Calculations with RPBE in ABINIT 10.8.3 were used to determine the thickness of a film with (110) faces at which RbBr (CsCl type) attains a minimum direct gap of 3.934 eV, within 0.007 eV. The crystal structures used here had previously been relaxed with LDA. Within this study, runs can be made at 5.6, 11.2, 16.8 and 22.4 Å and at no other setting.

At 16.8 Å, the initial calculation yields 3.913 eV. A second run at 11.2 Å, made because the first value was too low and the direction not yet known, yields 3.866 eV. On the other side, at 22.4 Å, the next calculation gives 3.930 eV, the previous step having gone the wrong way. Since this result is within the tolerance, no further runs were needed. In total, the search took three runs.